We look for the biaxial strain in the (0001) plane that brings the volume per atom of GePb2S3 (P-3m1) to 23.9 Å³, with a tolerance of 0.1 Å³, using PBE calculations in VASP. The set of available settings is limited to -2.4, -1.2, 0, +1.2 and +2.4 %.

The first run, at 0 %, gives 24.6 Å³.

Our value is too high. It is known that stretching a crystal usually gives it more volume, so the search continues with -1.2 %. This gives 24.2 Å³.

A straight line through the last two runs reaches the target at about -2.1 %. The nearest available setting is -2.4 %, which gives 23.9 Å³.

That is within the tolerance, so the search finishes after three runs.

The table below lists every run described above, in the order in which they were carried out.

<table>
<tr><th>strain (%)</th><th>volume per atom (Å³)</th></tr>
<tr><td>0</td><td>24.6</td></tr>
<tr><td>-1.2</td><td>24.2</td></tr>
<tr><td>-2.4</td><td>23.9</td></tr>
</table>